Searching among crystals of space group Pm that contain sulfur for a given mean nearest-neighbour distance

Among 10 crystals of space group Pm that contain sulfur, the aim was to find one with a mean nearest-neighbour distance of 2.5807 Å, within 0.0200 Å. Each candidate was calculated separately with vdW-DF-C09 in SIESTA.

Before the search began, the mean atomic mass of each candidate was known. It is given below.

```
candidate,mean atomic mass (u)
Bi4SeS3Cl4,96.1
Bi4Se3SCl4,103.9
Bi4Se5S,126.3
Bi4SeS5,107.5
LuVS6,52.3
Ta3VS10,65.3
Ge4Se3S,69.9
Ga4Tl4Se7S,105.1
Pt4Te2Se3S3,114.1
Sn4Se3S,93.0
```

Among crystals of space group Pm that contain sulfur, a higher mean atomic mass had mostly come with a larger mean nearest-neighbour distance in earlier results, so this trend was followed when picking candidates.

For the first candidate, Ta3VS10, the mean nearest-neighbour distance was 2.2286 Å. Since the result was below the target, I moved to a higher mean atomic mass and took Bi4Se3SCl4 (103.9 u). This gave 2.8426 Å. A linear estimate from the last two results placed the target at a mean atomic mass of about 87.4 u. The nearest candidate left was Sn4Se3S (93.0 u), which gave 2.7606 Å. A straight line through the last two results put the target at a mean atomic mass of about 69.1 u. Of the remaining candidates, Ge4Se3S came closest, with 69.9 u, and it gave 2.5690 Å. This identified the crystal that had been sought, so no more candidates were checked.